The question here is which share of Te replaced by S gives SnTe (rock salt) a density of 6.269 g/cm³, to within 0.060 g/cm³. Calculations with PET-OMat-S, run in UPET 0.3.1, are used to answer it. Within this protocol, a run can be made at each of 0, 25, 50, 75 and 100 %, and at no setting outside this list.

At 50 %, the starting point, the calculation gives 5.627 g/cm³. The value lies below the target, and a single point does not tell the direction, so we try 75 % next and obtain 5.331 g/cm³.

Since the step led away from the target, the direction is reversed and 25 % is tried. It yields 5.949 g/cm³. The value moved toward the target but did not reach it. Going further, to 0 %, gives 6.227 g/cm³. With this the target of 6.269 g/cm³ is met within the tolerance, and the search is complete.